Determination of the pressure required for a target lattice parameter b in ZnGaS2Cl (P2/m)

Calculations at the PBE level with GPAW were used to find the pressure for which the lattice parameter b of ZnGaS2Cl (P2/m) equals 3.46 Å to within 0.01 Å. Only the settings 0, 1.5, 3 and 4.5 GPa could be sampled in the calculations.

At 1.5 GPa, a value of 3.50 Å was obtained. The value obtained so far was too high. Since pressure usually shortens the lattice parameters, the search moved to 3 GPa, which gave 3.48 Å.

A linear estimate from the previous two runs suggests 4.5 GPa. Accordingly, 4.5 GPa was chosen as the nearest available setting, yielding 3.46 Å. The deviation from the target of 3.46 Å is smaller than the tolerance, and the search was stopped at this point.